We look for the biaxial strain in the (0001) plane at which the Fermi velocity of NbS (NiAs type) equals 5.66 ×10⁵ m/s, allowing a tolerance of 0.01 ×10⁵ m/s. The answer comes from calculations with MS2 in GPAW. The data set covers the settings 0, +1, +2 and +3 % and no others.

The first run, at 0 %, gives 5.60 ×10⁵ m/s.

Run one used an extreme setting and fell short of the target. With only one direction left to try, +1 % came next and gave 5.66 ×10⁵ m/s.

This is within the tolerance, so the search ends here.